The question is which of 11 crystals that contain molybdenum has a formation energy of -1.1051 eV/atom, within 0.0300 eV/atom. The formation energy is calculated one candidate at a time with PBE+D3(BJ) in VASP. The mean nearest-neighbour distance of each candidate is known from earlier calculations. The values are listed below.

```
candidate,structure,mean nearest-neighbour distance (Å)
W2MoSe3S3,Cm,2.45
W3MoSe4S4,Pm,2.45
VMoSe3S,P3m1,2.46
W3MoO8,P-6m2,2.05
CrMoS3O3,Pm,1.86
HfTa2MoSe8,P3m1,2.60
VMoTe2S2,P3m1,2.48
MoSnSe2S2,P-6m2,2.57
W2Mo2Te7Se,Pm,2.69
TaW2MoS8,Pmm2,2.41
ReWMo2S8,Cm,2.39
```

Earlier results indicate a rule for crystals that contain molybdenum. Those with a larger mean nearest-neighbour distance mostly show a higher formation energy. The search relies on this rule. We start with W3MoSe4S4. The calculation gives -0.7701 eV/atom. The target is lower than this result. A candidate with a smaller mean nearest-neighbour distance is therefore chosen. ReWMo2S8, at 2.39 Å, gives -0.8400 eV/atom. The value is above the target. The next candidate needs a smaller mean nearest-neighbour distance. W3MoO8 has 2.05 Å and gives -1.9024 eV/atom. The search does not find the wanted crystal. Its mean nearest-neighbour distance is expected between 2.05 Å and 2.39 Å, according to the results and the guiding rule. No untried candidate has a mean nearest-neighbour distance in that interval. The best result so far belongs to ReWMo2S8, with -0.8400 eV/atom. This conclusion rests on three runs in total.